Among 13 crystals that contain oxygen, the search looks for a band gap of 2.73 eV, within 0.10 eV. Each candidate receives its own calculation with PBEsol in CP2K 2026.2.

The following table gives the formation energy of each candidate from earlier calculations.

```
candidate           formation energy (eV/atom)
PtSnO2 (R-3m)                          −0.5716
TiO2 (fluorite)                        −2.9122
WMoO6 (P4/n)                           −2.0770
ScBi3S2O4 (Amm2)                       −1.3601
Sr2ZrSnO6 (P4mm)                       −2.7459
TaAlO4 (P-4m2)                         −2.8523
K2TaSbO6 (Fm-3m)                       −2.1260
Ba2NbSnO6 (P4/mmm)                     −2.5483
ZrTiPb2O6 (I4mm)                       −2.4753
MgSnO2 (P-4m2)                         −1.6064
Ba2HfTiO6 (Amm2)                       −3.3795
BaSrHfTiO6 (I-4)                       −3.3778
BaSrZrSnO6 (Pmmm)                      −2.7803
```

In earlier results for crystals that contain oxygen, the band gap is mostly smaller when the formation energy is higher. The candidates are chosen with this in mind.

The first candidate is ZrTiPb2O6. Its band gap is 2.11 eV. Since the value lies below the target, the search picks TiO2, whose formation energy of −2.9122 eV/atom is lower. It gives 1.09 eV. The step to TiO2 goes the wrong way despite the rule of thumb. The formation energy guides the search only roughly. Since the value lies below the target, the search picks Ba2HfTiO6, whose formation energy of −3.3795 eV/atom is lower. It gives 2.70 eV. With this match, the search concludes after three runs.